This memo describes a search among 13 crystals of space group I4_1/a for a crystal whose minimum direct gap is 0.832 eV, within 0.100 eV. Each candidate is calculated in turn with PBEsol in GPAW.

For each candidate, the volume per atom has been calculated before. These values are collected in the table below.

```
candidate  volume per atom (Å³)
CaWS4                    23.347
SnSiO4                    9.768
ZrHfS4                   20.004
ZnAu2O4                  12.007
TaBiO4                   13.169
Au2PbO4                  14.251
HfSnO4                   11.235
BiPO4                    11.736
BiVO4                    12.575
BiAsO4                   12.667
KIO4                     17.351
YVO4                     11.582
LiAlH4                    8.452
```

Earlier results for crystals of space group I4_1/a show that those with a larger volume per atom mostly have a smaller minimum direct gap. This guides the choice of candidates. We start with KIO4, which gives 2.214 eV. The result is above the target. We therefore move to a crystal with a larger volume per atom, namely CaWS4 (23.347 Å³), which gives 0.814 eV. That value is close enough to 0.832 eV, so this crystal is the one sought, found after two runs.